From 8 films with (100) faces that contain tellurium, a crystal is to be identified whose electron affinity is 4.437 eV, within 0.030 eV. The electron affinity is obtained one candidate at a time from PBE calculations in SIESTA 5.4.2. Prior to the calculations, each crystal structure had been relaxed with PBEsol.

The table below lists the band gap of each candidate, as obtained in earlier calculations.

```
candidate        crystal structure    film  band gap (eV)
IrSbTe(100)                 Pca2_1  12.8 Å            0.2
BaHfTe3(100)                  Pnma   8.0 Å            0.9
Zn5Te2S3(100)                   C2  17.8 Å            1.3
NbBiTe4(100)                Pmn2_1   3.8 Å            1.4
Cd5TeSe2S2(100)              I-4m2   8.6 Å            1.3
MgZnHgTe3(100)                Imm2  11.2 Å            1.5
MgHg2Te2S(100)                Imm2   6.7 Å            0.9
MgHg4Te5(100)                I-4m2   6.9 Å            1.2
```

The choice is guided by earlier results for films with (100) faces that contain tellurium: where the band gap is larger, the electron affinity mostly takes a smaller value.

1. Starting with NbBiTe4(100), the calculated electron affinity is 3.829 eV.
2. The result lies below the target. The next choice is therefore BaHfTe3(100), whose band gap of 0.9 eV is smaller. Its result is 4.436 eV.

This crystal therefore satisfies the condition, and the search ends after two runs.